Which of 16 crystals that contain molybdenum has a product of resistivity and mean free path of 9.8 ×10⁻¹⁶ Ω m², to within 0.6 ×10⁻¹⁶ Ω m²? Candidates are calculated one after another with PBE in GPAW 26.7.0.

Previous calculations give the following values of the Fermi velocity for the candidates.

| candidate | structure | mean Fermi velocity (×10⁵ m/s) |
|---|---|---|
| TaMoSi2 | R-3m | 3.58 |
| WMo | P4/mmm | 5.93 |
| IrMo | R-3m | 6.19 |
| ZrMoSi2 | R-3m | 3.20 |
| TaAlWMo | F-43m | 3.42 |
| MoB2 | P6/mmm | 6.34 |
| CrMoC | P3m1 | 4.16 |
| TiMoC | P3m1 | 1.97 |
| AlCu2Mo | F-43m | 2.79 |
| AlCuMo2 | P4/mmm | 5.51 |
| TiMo | CsCl type | 4.06 |
| TiAlWMo | F-43m | 2.40 |
| HfMoC | P3m1 | 2.09 |
| TiMoN | R3m | 3.64 |
| TaWMo2 | Heusler | 7.12 |
| TiMoGe | R3m | 2.97 |

Earlier results for crystals that contain molybdenum show that those with a higher Fermi velocity mostly have a smaller product of resistivity and mean free path. This trend guides the choice of the next candidate. IrMo is taken as the starting candidate, and its product of resistivity and mean free path is found to be 5.4 ×10⁻¹⁶ Ω m². Too low. The search turns to CrMoC, whose Fermi velocity of 4.16 ×10⁵ m/s is lower, and finds 7.7 ×10⁻¹⁶ Ω m². The straight line defined by the last two results meets the target at a Fermi velocity of approximately 2.31 ×10⁵ m/s. The next calculation is therefore for TiAlWMo, whose Fermi velocity of 2.40 ×10⁵ m/s is the closest available, and it gives 12.1 ×10⁻¹⁶ Ω m². A straight line through the last two results puts the target at a Fermi velocity of about 3.32 ×10⁵ m/s. Among the remaining candidates, TaAlWMo comes nearest, with 3.42 ×10⁵ m/s, and it gives 7.0 ×10⁻¹⁶ Ω m². A linear estimate from the two most recent results places the target near a Fermi velocity of 2.86 ×10⁵ m/s. The closest remaining candidate is AlCu2Mo (2.79 ×10⁵ m/s), which yields 11.1 ×10⁻¹⁶ Ω m². Linear estimation from the two latest results points to a Fermi velocity near 2.99 ×10⁵ m/s. The remaining candidate closest to this is TiMoGe (2.97 ×10⁵ m/s), for which the result is 10.2 ×10⁻¹⁶ Ω m². This lies within the tolerance around the target of 9.8 ×10⁻¹⁶ Ω m², so this crystal is the one sought. The search required six runs.